At which biaxial strain in the (001) plane does SrZr2PbO6 (I-42m) have an in-plane stress of -7.97 GPa? Tolerance 0.80 GPa. Runs use MACE-MPA-0 in MACE. The available settings are -3, -1.5, +1.5 and +3 %. Nothing in between can be run.

Run 1, at +3 %, gives 7.12 GPa. -1.5 % is next, because more stretching needs more tensile stress and the value so far is too high. It gives -4.01 GPa.

From a straight line through the last two results: about -3.1 %. Nearest setting, -3 %, gives -8.28 GPa. This is within the tolerance of the target. The search ends.